Our target is a mean nearest-neighbour distance of 2.338 Å for ZrC (rock salt), with a tolerance of 0.001 Å. The setting we vary is the strain along [001] under uniaxial stress, and each run uses PBE in VASP. In this workflow the setting can take the values 0, +1.5, +3 and +4.5 % and nothing in between.

At 0 %, the first calculation gives 2.355 Å. The first run used the setting at one end of the available range, and its result was too high. That leaves only the settings on one side, so the workflow moves on to +1.5 %, which gives 2.349 Å. Fitting a straight line to the last two runs places the target at about +4.3 %. We take +4.5 %, the nearest available setting, which yields 2.338 Å. This meets the target within the tolerance, and the search is complete after three runs.